# Bulk modulus of Si (diamond) as a function of share of Si replaced by Ge

At which share of Si replaced by Ge does the bulk modulus of Si (diamond) reach 84 GPa, within 1 GPa? PET-OMat-S calculations in UPET 0.3.1 answer this. The entries for this crystal cover 0, 25, 62.5, 75 and 100 % and no other settings.

At 75 %, the starting point, the result is 64 GPa.
This is too low, and one run does not show which way to go, so a second run is made at 25 %. It gives 80 GPa.
The last step went the right way but not far enough, so 0 % is next. It gives 86 GPa.
The target of 84 GPa lies between the results for 0 % and 25 %, which are neighbouring settings, but neither result is within the tolerance. The closest is 0 %, with 86 GPa. A straight line between the two results reaches the target at about 8 %.